At what share of O replaced by N does the lattice parameter a of Cs2BiSbO4 (C2) reach 8.418 Å, within 0.008 Å? Calculations with PBE in Quantum ESPRESSO are used to answer this. The available settings are limited to 0, 6.25, 12.5 and 25 %.

The search begins at 12.5 %, with a result of 8.456 Å.

This lies above the target, and the direction is not yet known. The second run, at 0 %, gives 8.377 Å.

A straight line through the two latest runs meets the target at roughly 6.5 %. The next run is therefore at 6.25 %, the nearest available setting, giving 8.417 Å.

With this result inside the tolerance, the search is complete after three runs.